### Pressure as a handle on the volume per atom of SiO2 (P4_12_12)

The task is to find the pressure that brings the volume per atom of SiO2 (P4_12_12) to 13.5 Å³, within 0.2 Å³, using PBEsol in VASP 6.6.1. Before guessing, remember that the setting can only be 0, 1.5, 3 and 6 GPa, because those are the runs we are able to do.

We start at 0 GPa and get 14.9 Å³.

So far the result is too high. We know that pressure lowers the volume per atom. That points us to 1.5 GPa, which comes out at 13.5 Å³. That is within the tolerance, so we stop.